The search covers 13 lead-doped crystals. Sought: a substitution energy of 2.67 eV within 0.20 eV, calculated with r2SCAN in VASP, one candidate per run. Distance to the site's neighbours of each candidate, from earlier calculations:

```
candidate  crystal structure                      defect  mean distance to neighbours (Å)
InAlN2                  P3m1  Pb-doped, cell of 36 atoms                             2.27
ScCuTeS                 Pmm2  Pb-doped, cell of 32 atoms                             2.69
ZnAg2SnS4                I-4  Pb-doped, cell of 32 atoms                             2.53
Al3BAs2P2               P3m1  Pb-doped, cell of 32 atoms                             2.59
YScInN3                 P3m1  Pb-doped, cell of 24 atoms                             2.44
In4Te3                  R-3m  Pb-doped, cell of 28 atoms                             3.22
ScAlInN3                P3m1  Pb-doped, cell of 36 atoms                             2.27
Nb3In                  Pm-3n  Pb-doped, cell of 32 atoms                             2.99
In5As2P3                Imm2  Pb-doped, cell of 30 atoms                             2.75
Al3InP4                P-4m2  Pb-doped, cell of 32 atoms                             2.68
Sc3AlN4               I4/mmm  Pb-doped, cell of 32 atoms                             2.39
NbAlWC                P6_3mc  Pb-doped, cell of 32 atoms                             2.98
La2BiO2               I4/mmm  Pb-doped, cell of 25 atoms                             3.94
```

Earlier results for lead-doped crystals show that a larger distance to the site's neighbours mostly goes with a lower substitution energy. This guides the choice of the next candidate. Starting with Pb-doped In5As2P3, the substitution energy comes out as 1.53 eV. Since the value is below the target, Pb-doped Sc3AlN4 follows, with its smaller distance to the site's neighbours of 2.39 Å. It gives 5.44 eV. Straight-line estimate: distance to the site's neighbours 2.65 Å. Next: Pb-doped Al3InP4, at 2.68 Å. Result 1.88 eV. Linear estimate from the last two results: distance to the site's neighbours about 2.62 Å. Closest remaining candidate Pb-doped Al3BAs2P2 (2.59 Å) gives −0.03 eV. Against the rule of thumb, Pb-doped Al3BAs2P2 lands further from the target. The distance to the site's neighbours alone does not decide the result. A smaller distance to the site's neighbours should raise the result. Candidate Pb-doped YScInN3 (2.44 Å) gives 2.64 eV. This crystal is the one sought. Search complete.